Here is how I searched the 11 crystals that contain sulfur for one with a transverse speed of sound of 3.311 km/s, to within 0.060 km/s. Each transverse speed of sound was calculated separately with SevenNet-0 in SevenNet 0.13.0. Earlier calculations give the volume per atom for every candidate, and I have collected these in the following table.

| candidate | structure | volume per atom (Å³) |
|---|---|---|
| Au2HgSiTe3S | Cm | 29.2 |
| LiGaSeS | I2_12_12_1 | 22.3 |
| Cd2SeS | R-3m | 22.3 |
| MgS | wurtzite | 23.1 |
| MoSn3TeS7 | R3m | 24.9 |
| MgCd4HgSeS5 | Cm | 26.5 |
| Li2CdSnS4 | I-42m | 23.3 |
| YPbPS | P4/mmm | 24.5 |
| PbSO4 | Pmn2_1 | 15.7 |
| SrSnSO2 | P4/mmm | 17.4 |
| Ca3ZnS4 | Pm-3m | 21.9 |

In earlier results for crystals that contain sulfur, the ones with a larger volume per atom mostly have a lower transverse speed of sound, so I picked candidates with that in mind.

1. I started with LiGaSeS, whose transverse speed of sound came out at 2.211 km/s.
2. That is too low, so next I took a crystal with a smaller volume per atom: SrSnSO2, whose volume per atom is 17.4 Å³. It gave 3.348 km/s.

This is therefore the crystal the search was meant to find, reached after two runs.